Among 13 crystals of four elements, a crystal with a shear modulus of 97 GPa is sought, within a tolerance of 3 GPa. Each candidate is calculated in turn, with PET-OMat-S in UPET 0.3.1. From previous calculations, the following values of the mean nearest-neighbour distance are known for the candidates.

```
candidate            mean nearest-neighbour distance (Å)
AlGaInP3 (P6_3mc)                                 2.4130
Ga2In3Sb4As (R3m)                                 2.7040
K2NaAlAs2 (Ibam)                                  2.8945
HfCoIrSi2 (Cmme)                                  2.4060
Mg3ZnCdTe5 (Pm)                                   2.7752
AlGa4Sb3P2 (R3m)                                  2.5072
MgCd3HgS5 (R3m)                                   2.5408
CoCu2SnTe4 (C2)                                   2.5873
Mn2CdHgS4 (P3m1)                                  2.4761
ZrHf2WO8 (P-4m2)                                  2.1082
TiNbW2Si4 (Pmm2)                                  2.5812
Li2TaNbO6 (R-3)                                   1.9985
Rb2SrPbBr6 (P2_1/c)                               3.1417
```

Among crystals of four elements, a larger mean nearest-neighbour distance has in earlier results mostly gone with a lower shear modulus, and the selection is made accordingly.

Starting with TiNbW2Si4, the result was 44 GPa.

The result falls short of the target. The next candidate is therefore Li2TaNbO6, whose mean nearest-neighbour distance is smaller at 1.9985 Å. Its result was 96 GPa.

This identifies the crystal in question, and no further candidates were examined.